Finding the biaxial strain in the (100) plane that gives Fe2CoNi (P2/m) a chosen mean nearest-neighbour distance

The task is to find the biaxial strain in the (100) plane at which the mean nearest-neighbour distance of Fe2CoNi (P2/m) reaches 2.442 Å, within 0.003 Å. We answer this with EAM calculations in LAMMPS. Only the settings -2.4, -1.6, -0.8 and 0 % can be used for runs.

We start at 0 % and obtain 2.454 Å. The next run uses -0.8 %. It was chosen because the value so far is too high and because stretching a crystal usually moves its atoms apart. The result is 2.440 Å.

Since this is close enough to 2.442 Å, within the tolerance, no further runs are needed. The search took two runs in total. Interpolating between the runs, the value would be exactly 2.442 Å at about -0.686 %.